The task is to find the biaxial strain in the (001) plane at which TiSi2O6 (C2) has a minimum direct gap of 4.14 eV, within 0.01 eV, using PBE calculations in VASP 6.6.1. Here the choice is restricted: a run can be set up at -1.5, -0.75, 0, +0.75 and +1.5 %, but nowhere else.

Starting at 0 %, the calculation gives 4.20 eV. This lies above the target. A second run at +0.75 % is needed to find the direction, and it gives 4.17 eV.

A straight line through the last two runs reaches the target at about +1.50 %. The nearest available setting is +1.5 %, which gives 4.14 eV. Close enough: the search is complete.